This search looked for the thickness of a film with (11-20) faces that brought the mean nearest-neighbour distance of WN2 (P6_3/mmc) to 1.531 Å, within 0.003 Å, using PBEsol calculations in VASP 6.6.1. Only 4.4, 5.8, 7.3 and 8.7 Å were available as settings for the runs.

The first calculation was done at 7.3 Å and gave 1.578 Å. Since the result was too high and a single run did not show the direction, 8.7 Å was tried next. The value there was 1.586 Å. The last step went the wrong way, so the next run was at 4.4 Å, on the other side. It gave 1.530 Å. With 1.530 Å at 4.4 Å, the target was met and the search stopped after three runs.